Here the goal is a Debye temperature of 157.7 K for K4ZnP2 (R-3m), within 2.0 K, and the setting to vary is share of K replaced by Rb. All runs use PET-MAD-S 1.6 in UPET 0.3.1. The available runs are at 25, 50, 75 and 100 %, and computing at any other setting was not possible.

The first run, at 25 %, gives 190.0 K. With the first run at the end of the range already too high, the search could only move one way. Running 50 % gave 181.9 K. Continuing in the same direction to 100 % gives 150.2 K. With the target bracketed by 50 % and 100 %, a run at 75 % follows, giving 158.9 K. With that, the target is met within tolerance and no further runs are needed. Between the runs, an interpolation puts exactly 157.7 K at roughly 78.4 %.